**Searching crystals of space group I-4m2 for a target minimum direct gap**

This section searches 9 crystals of space group I-4m2 for one whose minimum direct gap is 1.13 eV, within 0.06 eV. Each candidate is calculated in turn with PBEsol in FLEUR. Before these calculations, the structures were relaxed with r2SCAN. The mean atomic mass of each candidate is already known and is listed below.

```
candidate,mean atomic mass (u)
B3AsP2,28
Lu2ScInN4,71
ScAlIn2N4,45
HfTiO4,48
In2BP3,56
Al3SbAs2,59
AlIn2AsP2,66
Cd5TeSe4,101
Al3AsP2,36
```

Since earlier results for crystals of space group I-4m2 show that those with a higher mean atomic mass mostly have a smaller minimum direct gap, the mean atomic mass of each candidate offered a guide to where its minimum direct gap would lie.

The search starts with Al3AsP2, which gives a minimum direct gap of 1.75 eV.

This is too high, so a crystal with a higher mean atomic mass is next: In2BP3, whose mean atomic mass is 56 u. It gives 0.30 eV.

The last two results, joined by a straight line, point to a mean atomic mass of about 45 u. Running ScAlIn2N4 (45 u), the nearest remaining, gives 1.11 eV.

The crystal therefore meets the condition, and no further candidates need to be checked.